Which of the 13 crystals of four elements reaches an elastic constant C11 of 266 GPa, within 7 GPa? We answer this by calculating candidates one at a time with r2SCAN+rVV10 in the unnamed code. The table below lists the mean nearest-neighbour distance of each candidate, taken from earlier calculations.

```
candidate           mean nearest-neighbour distance (Å)
AlGaPN (P3m1)                                     2.031
GaIn3Se3S (P3m1)                                  2.570
AlGaSbAs (R3m)                                    2.503
WMoTe2S2 (P-6m2)                                  2.568
RbPb2AsBr2 (P-6m2)                                3.175
Sr2CuTeO6 (I4/m)                                  2.067
HfAl2PbO6 (P4/mmm)                                1.977
LaBiI2O2 (P4mm)                                   2.715
WMoSe2S2 (P-6m2)                                  2.467
Bi5SbTe3Se3 (P3m1)                                3.009
InGe2SbS5 (P3m1)                                  2.579
InGe2BiS5 (P3m1)                                  2.597
Y2ScAlO6 (P-6m2)                                  2.007
```

A useful guide comes from earlier results for crystals of four elements: where the mean nearest-neighbour distance is larger, the elastic constant C11 is mostly lower.

The first candidate is WMoSe2S2, and its elastic constant C11 comes out as 219 GPa.

That is too low, so the next candidate should have a smaller mean nearest-neighbour distance. We chose Sr2CuTeO6, whose mean nearest-neighbour distance is 2.067 Å, and it gives 265 GPa.

That matches the target of 266 GPa within the tolerance, and the search ends after two runs.